Screening crystals that contain lithium by density

We want to find, among 11 crystals that contain lithium, one with a density of 6.786 g/cm³ give or take 0.300 g/cm³. Each candidate is calculated in turn using GPAW with r2SCAN.

Each candidate's mean atomic mass is available from the outset and is listed below.

```json
[
  {"candidate": "LiBi (P4/mmm)", "mean atomic mass (u)": 108},
  {"candidate": "LiInAg2 (Heusler)", "mean atomic mass (u)": 84},
  {"candidate": "LiZn2Pt (Heusler)", "mean atomic mass (u)": 83},
  {"candidate": "LiAu (CsCl type)", "mean atomic mass (u)": 102},
  {"candidate": "LiMgSb (half-Heusler)", "mean atomic mass (u)": 51},
  {"candidate": "Li7Cu2N3 (R-3m)", "mean atomic mass (u)": 18},
  {"candidate": "Cs2Li2Br3Cl (P4mm)", "mean atomic mass (u)": 69},
  {"candidate": "LiGa2Ag (Heusler)", "mean atomic mass (u)": 64},
  {"candidate": "Li2HgI4 (I-4)", "mean atomic mass (u)": 103},
  {"candidate": "Li2AlAg (F-43m)", "mean atomic mass (u)": 37},
  {"candidate": "LiInSi (half-Heusler)", "mean atomic mass (u)": 50}
]
```

For crystals that contain lithium, earlier calculations suggest that mean atomic mass and density tend to rise together. The choice of the next candidate follows this trend.

The first candidate is LiInSi, and its density comes out at 4.112 g/cm³. The result is below the target. Next is LiZn2Pt, whose mean atomic mass is higher at 83 u, and it comes out at 10.004 g/cm³. A straight line through the last two results puts the target at a mean atomic mass of about 65 u. Of the candidates left, LiGa2Ag comes nearest with 64 u, and it gives 6.590 g/cm³. That matches 6.786 g/cm³ within the tolerance, so this crystal is the one, found after three runs.